Finding the share of Na replaced by Li that gives Na2CO3 (C2/m) a chosen lattice parameter c

We asked at which share of Na replaced by Li the lattice parameter c of Na2CO3 (C2/m) reaches 5.5796 Å, to within 0.0400 Å, and answered this with PBEsol calculations in VASP. The setting can take only the values 0, 25, 75 and 100 %, and no other values were available for the calculations.

A first run at 0 % gives 6.0137 Å. Because the first run was made at an extreme setting and its value came out too high, the search can move in one direction only. With 75 %, the result is 5.5771 Å. The result falls within the tolerance, which completes the search after two runs. Interpolation between the runs suggests that the value equals 5.5796 Å at about 74.6 %.